## Dependence of the maximum zone-centre phonon frequency without LO shift of Cd2TeSe (R3m) on the biaxial strain in the (0001) plane

At what biaxial strain in the (0001) plane does the maximum zone-centre phonon frequency without LO shift of Cd2TeSe (R3m) come to 179 cm⁻¹, within 1 cm⁻¹? To find out, calculations were run with PBEsol in VASP 6.6.1. Calculations are available only at the settings -3, -1.5, 0, +1.5 and +3 %.

At 0 %, the first calculation yields 176 cm⁻¹. This is too low. A single run does not show which way the setting should move, so a second run is made at +1.5 %. It gives 173 cm⁻¹. A linear estimate from the last two results places the target near −1.5 %. The closest setting that can be used is −1.5 %, and it yields 179 cm⁻¹. This is close enough to the target of 179 cm⁻¹, and the search stops.

The complete sequence of runs is shown in the table that follows, from first to last.

```
strain (%)	max. phonon at Γ, no LO shift (cm⁻¹)
0	176
1.5	173
-1.5	179
```